The aim is a maximum zone-centre phonon frequency without LO shift of 337 cm⁻¹ (within 30 cm⁻¹) among 10 crystals of space group P-3m1. PBEsol calculations in VASP 6.6.1 treat one candidate at a time. For every candidate, mean atomic mass is known in advance:

```
candidate   mean atomic mass (u)
Y2CN2O2                    35.69
K3NaSe2O8                  30.44
Ga2Ni                      66.05
ZnCd2F6                    44.91
BaSr2Ti3O9                 40.01
Al2Co                      37.63
SrCa2N2                    39.16
MgZnO2                     30.42
PdPt2                     165.53
LiIrS2                     65.82
```

For crystals of space group P-3m1, earlier results show that a higher mean atomic mass mostly goes with a lower maximum zone-centre phonon frequency without LO shift. This trend guides the choice of the next candidate.

The first candidate, K3NaSe2O8, gives a maximum zone-centre phonon frequency without LO shift of 898 cm⁻¹. Since the value is too high, LiIrS2 is tried next, having a higher mean atomic mass of 65.82 u. It yields 352 cm⁻¹. Matching the target of 337 cm⁻¹, this crystal is the one sought, found after two runs.